## Finding the share of In replaced by Al at which In4Sb3N (P-43m) has the desired formation energy

At what share of In replaced by Al does the formation energy of In4Sb3N (P-43m) reach 0.05 eV/atom, within 0.01 eV/atom? This is determined by calculations with MACE-MPA-0 in MACE. The runs are restricted to the settings 0, 25, 75 and 100 %. Intermediate values cannot be computed.

At 75 %, the first calculation yields -0.17 eV/atom.

The result falls short of the target. To find which way to go, a further run is made at 100 %, which gives -0.25 eV/atom.

A linear estimate through the two latest runs gives about 6 %. The run at the nearest setting, 0 %, yields 0.05 eV/atom.

This result, 0.05 eV/atom at 0 %, meets the target of 0.05 eV/atom. The search ends after three runs.